**Selecting among films with (110) faces that contain niobium by density of states near the Fermi level**

We seek, among 15 films with (110) faces that contain niobium, a crystal whose density of states near the Fermi level equals 1.35 states/eV per atom to within 0.04 states/eV per atom, calculating the density of states near the Fermi level of each candidate in turn with GPAW 26.7.0 using PBEsol.

The table below lists the mean nearest-neighbour distance of each candidate, taken from earlier calculations.

| candidate | crystal structure | film | mean nearest-neighbour distance (Å) |
|---|---|---|---|
| Nb(110) | bcc | 13.9 Å | 2.7751 |
| TiNbGe4(110) | F222 | 8.6 Å | 2.5821 |
| TiNbCu4(110) | Amm2 | 7.7 Å | 2.4966 |
| TiNbC2(110) | P4/mmm | 8.8 Å | 2.1186 |
| Ta5Nb9Au6(110) | – | 12 Å, Au at the surface | 2.7618 |
| TiNbSi2Ge2(110) | F222 | 4.2 Å | 2.5501 |
| TaNbP2(110) | Pmm2 | 3.5 Å | 2.4472 |
| TaNb(110) | CsCl type | 11.6 Å | 2.7757 |
| NbWGe4(110) | C2/m | 6.2 Å | 2.6346 |
| NbWSi4(110) | – | 9 Å, Nb at the surface | 2.5784 |
| Nb3Co2Mo(110) | Fmm2 | 6.4 Å | 2.4687 |
| TaNbC2(110) | – | 11 Å, Nb at the surface | 2.1667 |
| ScNbGa2(110) | P4/mmm | 6.1 Å | 2.8200 |
| Ta2NbC3(110) | – | 9 Å, Nb at the surface | 2.1545 |
| Ta5Nb9W6(110) | – | 12 Å, W at the surface | 2.7089 |

The choice of candidates was guided by earlier results for films with (110) faces that contain niobium, in which a larger mean nearest-neighbour distance is mostly accompanied by a higher density of states near the Fermi level. The search starts with TaNbC2(110), for which the calculation gives 0.35 states/eV per atom. The value lies below the target, which points to a candidate whose mean nearest-neighbour distance is larger. For TaNb(110), with 2.7757 Å, the result is 1.35 states/eV per atom. As this result meets the target within the tolerance, this crystal is the one being looked for, and the search was complete after two runs.